Matching a set Debye temperature within crystals that contain indium

The target is a Debye temperature of 387.1 K, with a tolerance of 20.0 K, among 13 crystals that contain indium. Each candidate is calculated in turn with PET-MAD-S 1.6 in UPET. For each candidate, the mean nearest-neighbour distance is already known from earlier calculations:

| candidate | structure | mean nearest-neighbour distance (Å) |
|---|---|---|
| LaAlInN3 | P3m1 | 2.282 |
| In7AsP6 | Cm | 2.560 |
| InCuTe2 | R-3m | 2.864 |
| Sc4GaInN6 | C2/m | 2.201 |
| Ga2In2SbAsP2 | P1 | 2.464 |
| Al2Ga3In3Sb8 | Cm | 2.700 |
| In8SbAs6P | Cm | 2.626 |
| ScAl2InN4 | R-3m | 2.121 |
| InAlSb2 | P-4m2 | 2.721 |
| Al2Ga3InSb6 | Cm | 2.672 |
| AlGaInSb2P | C222_1 | 2.566 |
| InAgCl2 | R-3m | 2.883 |
| In5Sb2As3 | Cm | 2.681 |

Guided by earlier results for crystals that contain indium, the search assumes that a larger mean nearest-neighbour distance mostly means a lower Debye temperature.

1. A first calculation for In7AsP6 yields a Debye temperature of 274.2 K.
2. With the result too low, Ga2In2SbAsP2 follows, having a smaller mean nearest-neighbour distance of 2.464 Å. It gives 283.7 K.
3. Too low. The search turns to LaAlInN3, whose mean nearest-neighbour distance of 2.282 Å is smaller, and finds 381.9 K.

The search ends here, since this crystal meets the target of 387.1 K.